Question: which of 9 crystals of space group I-42d that contain phosphorus has a formation energy of -0.27 eV/atom, within 0.01 eV/atom? The formation energy is calculated with RPA@r2SCAN in VASP, one candidate at a time. Relaxation of the structures was done first, with r2SCAN. Known beforehand is the mean atomic mass of every candidate:

```
candidate  mean atomic mass (u)
AgPN2                     41.71
Si2BP                     24.49
SiPbP2                    74.31
NaPN2                     20.49
CuPN2                     30.63
CuSiP2                    38.39
CdSiP2                    50.61
ZnSiP2                    38.85
SiSnP2                    52.19
```

In earlier results for crystals of space group I-42d that contain phosphorus, mean atomic masses and formation energies mostly rise together. A higher mean atomic mass thus suggests a higher formation energy.

1. ZnSiP2 is calculated first and gives -0.40 eV/atom.
2. The value falls short of the target, so the choice moves to a higher mean atomic mass. CdSiP2 (50.61 u) gives -0.26 eV/atom.

This is the crystal sought, and the search stops here after two runs.